# Tuning the band gap of KNbS3 (R3m) by strain along [0001] under uniaxial stress

The aim was to find the strain along [0001] under uniaxial stress at which the band gap of KNbS3 (R3m) reached 0.38 eV, within 0.01 eV. This was done with PBE calculations in SIESTA. Only the settings -1.5, -0.75, 0, +0.75 and +1.5 % were available for the runs.

A first run was made at 0 % and gave 0.43 eV. Too high a value had been obtained, and with only one run the direction was unclear. At +1.5 %, the second run gave 0.49 eV. Drawing a straight line through the last two results placed the target near -1.25 %. The closest setting available was -1.5 %, and it gave 0.38 eV. This was within the tolerance, and the search ended there.